The task is to find the biaxial strain in the (0001) plane that brings the band gap of GaAlN2 (P3m1) to 4.02 eV, within 0.02 eV, using G0W0@PBE in VASP 6.6.1. Just so it's clear where the structures come from, they had been relaxed with PBEsol beforehand, not with the method used for these values. The runs available to us cover -2, -1, 0, +1 and +2 %, and nothing in between.

Our first run is at -2 %, and it returns 4.40 eV. Look at where we started: an end of the range, and the value was already too high. Only one direction is left, so we go to -1 %, which gives 4.36 eV.

Right direction, but not far enough yet. Next is +1 %, further along, with 4.22 eV. Since the step was in the right direction but too small, +2 % is next, and it gives 4.02 eV. So we are within the tolerance of the target and can stop here.